### Determination of the strain along [010] under uniaxial stress at which MgZn2O3 (Cm) attains a prescribed volume per atom

This problem asks for the strain along [010] under uniaxial stress that brings the volume per atom of MgZn2O3 (Cm) to 12.36 Å³, within 0.01 Å³. Each run is a PBE calculation in VASP. The settings for which runs can be made are limited to -2, -1, 0, +1 and +2 %. Values between or beyond these cannot be calculated.

Starting at 0 %, the calculation gives 12.32 Å³. It is known that stretching a crystal usually gives it more volume. As the value so far is too low, the next setting lies on the side this indicates, and the run at +1 % gives 12.36 Å³. This is within the tolerance, and the search ends here.